Finding the pressure that gives NbSnS2 (P6_3/mmc) a chosen lattice parameter c

What pressure gives NbSnS2 (P6_3/mmc) a lattice parameter c of 17.31 Å, within 0.02 Å? r2SCAN calculations in GPAW provide the answer. The choice is limited to 0, 1.5, 3, 4.5 and 6 GPa, since runs are possible only there.

At 0 GPa, the first run gives 17.40 Å.

The value so far is too high. Since pressure usually shortens the lattice parameters, the next setting is 3 GPa, which gives 17.22 Å.

By a straight line through the last two points the target lies at about 1.5 GPa. The run at 1.5 GPa, nearest to it, gives 17.30 Å.

The target is reached at 1.5 GPa, where the value is 17.30 Å.